The question is which biaxial strain in the (0001) plane gives W2MoO9 (P-3m1) a band gap of 0.355 eV, to within 0.005 eV. I answered it with PBE calculations in Quantum ESPRESSO 7.5. Runs are only available at 0, +1.2, +2.4 and +3.6 %.

A first run at +2.4 % gives 0.304 eV.

That falls short, and the direction isn't clear from one run. At +1.2 % I get 0.336 eV.

A linear estimate from the last two runs points to about +0.5 %, so I ran the nearest setting, 0 %: 0.357 eV.

So the answer is 0 %, giving 0.357 eV for a target of 0.355 eV, found in three runs.